Calculations with PBEsol in SIESTA 5.4.2 were made, one candidate at a time, to find which of 9 crystals that contain scandium reached a formation energy of -3.0682 eV/atom, within 0.1000 eV/atom. For each candidate, the mean nearest-neighbour distance from earlier calculations is collected in the table below.

```
candidate	mean nearest-neighbour distance (Å)
ScP (rock salt)	2.626
Sc2AlGaO6 (Cm)	1.867
ScTiSi (P4/nmm)	2.708
ScNbGe4 (F222)	2.682
ScZr3S4 (Pm-3m)	2.582
LuScPCl (R3m)	2.625
Sr2ScTaO6 (R-3)	2.107
ScAlMgO4 (Imma)	1.970
Sc2Si2O7 (C2/m)	1.719
```

The choice was guided by earlier results for crystals that contain scandium, in which a larger mean nearest-neighbour distance mostly went with a higher formation energy.

1. For the first candidate, Sc2Si2O7, the calculation gave a formation energy of -3.2755 eV/atom.
2. Since the result was too low, the next candidate was chosen with a larger mean nearest-neighbour distance. This was Sc2AlGaO6 (1.867 Å), which gave -3.0859 eV/atom.

The search therefore ended with this crystal, which came within the tolerance of the target.